Aim: find the strain along [110] under uniaxial stress at which CaO (rock salt) has a transverse strain of 0.360 %, within 0.030 %. Calculations with r2SCAN in the unnamed code. Available settings for the runs: -1.6, -0.8, +0.8 and +1.6 %. No other values can be run.

Starting at −0.8 %, the result is 0.176 %.

Current value: too low. Since a crystal that is stretched in one direction usually shrinks across it, the next setting is −1.6 %. Result: 0.354 %. That meets the target 0.360 % within tolerance. Search stopped after two runs.